At what uniaxial strain along y does the minimum direct gap of TlCdBr3 (cubic perovskite) reach 1.29 eV, to within 0.01 eV? We answer this with calculations using PBE in the unnamed code. It should be borne in mind that the computations are limited to 0, +0.71, +1.99 and +4.4 %.

The first run, at +0.71 %, gives 1.35 eV. The value is above the target. One run alone does not show the direction to move in, so we try +4.4 % next and obtain 1.19 eV. The straight line through the last pair of points crosses the target at about +2.09 %, so the next run is at +1.99 %, the nearest setting. It yields 1.29 eV. That result is close enough to the target of 1.29 eV, and the search ends after three runs.